For ZrHfCN (Cm), which strain along [100] under uniaxial stress gives a mean nearest-neighbour distance of 2.2706 Å within 0.0005 Å? Calculations with PET-OMAD-S in UPET 0.3.1 answer this. Results can be obtained only for -1.6, -0.8, 0, +0.8 and +1.6 %.

Run 1 at 0 % gives 2.2757 Å. Current result: too high. From physics, stretching a crystal usually moves its atoms apart. So the search moves to −0.8 %. Result: 2.2730 Å. By a straight line through the last two results, the target lies at about −1.51 %. Closest setting: −1.6 %. It gives 2.2704 Å. That meets the target of 2.2706 Å within the tolerance. No further runs are needed.